Using UPET 0.3.1 with PET-MAD-S 1.6, I searched for the biaxial strain in the (111) plane at which the in-plane stress of BaSrHf2O6 (Fm-3m) comes to −3.2 GPa, within 0.3 GPa. Calculations were possible at -1, -0.5, +0.5 and +1 %, and at no other settings.

Starting at +0.5 % gives 1.6 GPa. The value so far is too high. Since more stretching needs more tensile stress, the next run goes to −1 %, which gives −3.2 GPa. Good enough. The search ends here, after two runs in total.